Search over share of As replaced by P for a target volume per atom of AlInAs2 (Cm)

This search looks for the share of As replaced by P that gives AlInAs2 (Cm) a volume per atom of 24.0 Å³, within 0.1 Å³. All runs use PET-OMAD-S in UPET. The available settings are 0, 16.7, 50, 83.3 and 100 %. No others can be run.

The first run is at 83.3 %. It gives 23.2 Å³. Below target. With one point the trend is unknown, so 16.7 % is tried next. Result: 24.9 Å³. The last two points on a straight line give about 52 % for the target. The run goes to 50 %, the nearest option, and gives 24.0 Å³. This is close enough. The search is complete after three runs.